### Selecting from crystals that contain calcium by density of states near the Fermi level

We search 8 crystals that contain calcium for a density of states near the Fermi level of 0.888 states/eV per atom, within 0.030 states/eV per atom, with one r2SCAN calculation in the unnamed code per candidate. The mean nearest-neighbour distance of each candidate, known from earlier calculations, is listed below.

| candidate | structure | mean nearest-neighbour distance (Å) |
|---|---|---|
| CaNi2Ge2 | I4/mmm | 2.50 |
| CaPd5Se | P4/mmm | 2.64 |
| Ca3La3CdPb | R-3m | 3.54 |
| CaTiTeO2 | P3m1 | 2.21 |
| CaNbO3 | cubic perovskite | 2.16 |
| Ca2LiRuO6 | I4/m | 1.99 |
| CaPt6B2 | P6/mmm | 2.24 |
| CaHfH6 | R-3m | 1.99 |

Earlier results for crystals that contain calcium show that those with a larger mean nearest-neighbour distance mostly have a higher density of states near the Fermi level, which guides the choice.

The search begins with Ca2LiRuO6, with a density of states near the Fermi level of 0.317 states/eV per atom.

Too low. The next candidate has a larger mean nearest-neighbour distance: CaPd5Se, at 2.64 Å, gives 0.355 states/eV per atom.

Since the result is too low, we turn to a larger mean nearest-neighbour distance and take Ca3La3CdPb (3.54 Å). It gives 0.988 states/eV per atom.

The search ended with no match. The guiding rule and the results so far place the mean nearest-neighbour distance of the wanted crystal between 2.64 Å and 3.54 Å. No untried candidate lies in this interval. Closest result: Ca3La3CdPb, with 0.988 states/eV per atom.